Objective: find the share of Cl replaced by H at which the volume per atom of NaCl (rock salt) reaches 17.779 Å³ within 0.500 Å³. Each run is a PBE calculation in Quantum ESPRESSO. Runs are available only at the following settings: 0, 25, 50, 75 and 100 %.

First run: setting 25 %, result 21.876 Å³.

The value is too high, and the direction of change is not yet known. A second run at 50 % gives 20.145 Å³.

A straight line through the last two runs reaches the target at about 84 %. The nearest available setting is 75 %, which gives 17.828 Å³.

This value lies within the tolerance around the target of 17.779 Å³, so the search stops here.